Tuning the band gap of SrCaSi (Pnma) through the biaxial strain in the (001) plane

The target for SrCaSi (Pnma) is a band gap of 0.65 eV, within 0.01 eV. The setting to find is the biaxial strain in the (001) plane, and r2SCAN calculations in VASP are used for it. Calculations can be done at -1, 0, +1 and +2 % and at no other setting.

Run one is at 0 % and yields 0.68 eV. That is too high. One run alone does not tell which way to go, so the next is at +1 %. It gives 0.71 eV. A straight line through the last two runs reaches the target at about -1.0 %. The nearest available setting is -1 %, which gives 0.65 eV. Good enough. The search is finished.

Every calculation mentioned above appears below, in running order.

| strain (%) | band gap (eV) |
|---|---|
| 0 | 0.68 |
| 1 | 0.71 |
| -1 | 0.65 |